This section asks what strain along [001] under uniaxial stress brings the density of BiSb (P2_1/m) to 7.954 g/cm³. A tolerance of 0.008 g/cm³ applies, and the calculations use PBE in VASP. Calculations are available only at -3, -2, -1 and 0 %.

The initial run is made at 0 % and gives 7.900 g/cm³. Because stretching a crystal usually lowers its density, the search can respond to a value that is too low in a definite way. It continues with −1 %. That run gives 7.949 g/cm³. With this value the target is reached within the tolerance. The search is complete.